# Searching crystals that contain phosphorus for a target density of states near the Fermi level

Looking among 8 crystals that contain phosphorus for a density of states near the Fermi level of 0.15 states/eV per atom within 0.02 states/eV per atom. Density of states near the Fermi level is calculated for one candidate at a time, with BEEF-vdW in VASP 6.6.1. Mean atomic mass is known for all candidates and listed here:

| candidate | mean atomic mass (u) |
|---|---|
| InBAsP (R3m) | 57.9 |
| In2AsP (P4/mmm) | 83.9 |
| FeNiP (P-62m) | 48.5 |
| MoP2 (C2/m) | 52.6 |
| WP2 (C2/m) | 81.9 |
| P2SeO2 (I4/mmm) | 34.6 |
| BSbAsP (R3m) | 59.6 |
| VP2 (C2/m) | 37.6 |

The choice is guided by earlier results for crystals that contain phosphorus: where the mean atomic mass is higher, the density of states near the Fermi level is mostly higher.

First candidate: InBAsP, density of states near the Fermi level 0.31 states/eV per atom.

To bring the result down, FeNiP was tried, having a lower mean atomic mass of 48.5 u. It gives 0.67 states/eV per atom.

FeNiP moved away from the target, against the rule of thumb, so mean atomic mass is not all that counts. The search continues. To bring the result down, P2SeO2 was tried, having a lower mean atomic mass of 34.6 u. It gives 0.11 states/eV per atom.

The last two results, joined by a straight line, reach the target at a mean atomic mass of approximately 35.6 u. The next candidate is therefore VP2 (37.6 u), giving 0.16 states/eV per atom.

That meets the target. The search ends with this crystal after four runs.